The aim is to find the strain along [001] under uniaxial stress at which the volume per atom of Zn2Al5Cu3 (Cm) reaches 13.88 Å³, within 0.01 Å³. Calculations with LDA in SIESTA 5.4.2 answer this. Runs could be carried out at -2.4, -1.2, 0, +1.2 and +2.4 % and at no other setting.

The initial setting is 0 %. It gives 14.01 Å³. It is known that stretching a crystal usually gives it more volume. With the current value too high, this fixes the side on which the next setting lies. The run at -1.2 % gave 13.95 Å³.

Following a straight line through the two latest results, the target should lie near -2.6 %. The run is made at -2.4 % and yields 13.88 Å³. The target was 13.88 Å³, and this result lies within the tolerance. The search therefore ends.

The table below lists every run described above, in the order in which it was made.

```
strain (%)  volume per atom (Å³)
0                          14.01
-1.2                       13.95
-2.4                       13.88
```